Finding a target effective electron mass among crystals of space group P4/mmm

The task is to find, among 16 crystals of space group P4/mmm, one whose effective electron mass is 0.19 mₑ within 0.03 mₑ. The effective electron mass comes from GLLB-SC calculations in GPAW 26.7.0, run for one candidate at a time. Before these calculations, the structures had been relaxed with PBEsol. Earlier calculations already provide the band gap of all candidates:

| candidate | band gap (eV) |
|---|---|
| Cs4TiSnCl12 | 4.1 |
| BaSrHf2O6 | 6.7 |
| ZrPbSeO2 | 1.9 |
| BaPbTe2 | 2.1 |
| Ca6AsPN2 | 2.3 |
| Ba2ZrHfO6 | 6.3 |
| BaCdF4 | 7.6 |
| Cs3KIBrCl2 | 7.8 |
| BaCaTi2O6 | 3.9 |
| Ba2TeS | 3.3 |
| Mg6ZnCdO8 | 3.1 |
| Ca6SbPN2 | 1.9 |
| ScAlN2 | 2.3 |
| Ba2ZrPbO6 | 1.5 |
| Sr2HfTiO6 | 4.8 |
| Sr2HfSnO6 | 5.2 |

The choice follows a trend seen in earlier results for crystals of space group P4/mmm: those with a larger band gap mostly have a larger effective electron mass as well.

1. The search begins with ScAlN2, which gives 0.35 mₑ.
2. That is too high, so the next pick has a smaller band gap: ZrPbSeO2, with 1.9 eV. It gives 0.16 mₑ.

The value is acceptably close to 0.19 mₑ, which makes this crystal the answer.